Calculations with rev-vdW-DF2 in VASP 6.6.1, done one candidate at a time, are used to find which of 11 crystals with the rock-salt structure has a density of 2.0 g/cm³ within 0.2 g/cm³. Each candidate's mean atomic mass, known beforehand, is given in the following table.

| candidate | mean atomic mass (u) |
|---|---|
| InTe | 121 |
| FeO | 36 |
| AlCl | 31 |
| CdO | 64 |
| ZrS | 62 |
| NaI | 75 |
| PbSe | 143 |
| InPd | 111 |
| GdS | 95 |
| NaH | 12 |
| PbTe | 167 |

Within crystals with the rock-salt structure, earlier results link a higher mean atomic mass to a higher density in most cases, which guides the choice of candidates.

1. For PbSe, the first candidate, the calculation gives 8.1 g/cm³.
2. Too high a value calls for a lower mean atomic mass. The candidate FeO, with 36 u, is calculated next and gives 6.1 g/cm³.
3. Since the result exceeds the target, NaH follows, its mean atomic mass being lower at 12 u. The result is 1.4 g/cm³.
4. The last two points, taken on a straight line, suggest a mean atomic mass of about 15 u. The best remaining match is AlCl, with 31 u, and its result is 1.9 g/cm³.

This is the crystal the search was looking for, found after four runs.